For Pt2Si (P6_3/mmc), the pressure is adjusted until the density comes to 16.24 g/cm³, within 0.06 g/cm³. The density is calculated with PBEsol in Quantum ESPRESSO 7.5. Runs are available only at 0, 4, 8, 12 and 16 GPa.

Starting at 0 GPa, the calculation gives 15.92 g/cm³. The last result was too low. The next setting was chosen on the side indicated by a known effect. That effect is that pressure raises the density. With 8 GPa, the value is 16.53 g/cm³. From a straight line through the last two runs, the target lies at about 4.2 GPa. At 4 GPa, the nearest setting, the result is 16.24 g/cm³. No further runs are needed. The tolerance is met.